To find an effective electron mass of 0.23 mₑ within 0.05 mₑ among 10 crystals that contain aluminium, we calculated the candidates one at a time with PBE in FLEUR MaX-R8.1. For the structures, we relied on a prior relaxation with r2SCAN. Here is the minimum direct gap for each candidate, taken from earlier calculations.

```
candidate    structure  minimum direct gap (eV)
La2LuAlO6         C2/m                      4.0
AlB2PN2          I-4m2                      1.3
AlAs       zinc blende                      2.0
AlCdS2Cl          P2/m                      1.6
La2AlBiO6         C2/m                      3.0
ScAl2GaN4       P4/mmm                      0.8
AlP        zinc blende                      3.3
GaAlAs2           P3m1                      1.0
AlIn2SbP2        I-4m2                      0.4
AlIn2As2P        I-4m2                      0.6
```

The choice is guided by earlier results for crystals that contain aluminium, where the effective electron mass is mostly larger when the minimum direct gap is larger.

1. The search begins with AlIn2SbP2, at 0.06 mₑ.
2. That is too low, so next comes a crystal with a larger minimum direct gap: ScAl2GaN4, at 0.8 eV. It gives 0.23 mₑ.

So this is the crystal we were looking for.